The strain along [010] under uniaxial stress at which the minimum direct gap of In2Ge2O7 (C2/m) reaches 2.003 eV, within 0.005 eV, was sought by calculations at the rev-vdW-DF2 level with CP2K. The crystal structures had been relaxed beforehand with PBEsol. Calculations can be performed only at the following settings: -2, -1, 0, +1 and +2 %.

Initially, 0 % was used, and 1.959 eV was obtained. With the value below the target and only one run available, a second point was required. At -1 %, 1.985 eV was obtained.

A straight line through the last two runs reaches the target at about -1.7 %. The nearest available setting, -2 %, was used next and gave 2.006 eV. This lies within the tolerance, and the search is ended.

A record of the runs, in the order in which they were made, is given below.

| strain (%) | minimum direct gap (eV) |
|---|---|
| 0 | 1.959 |
| -1 | 1.985 |
| -2 | 2.006 |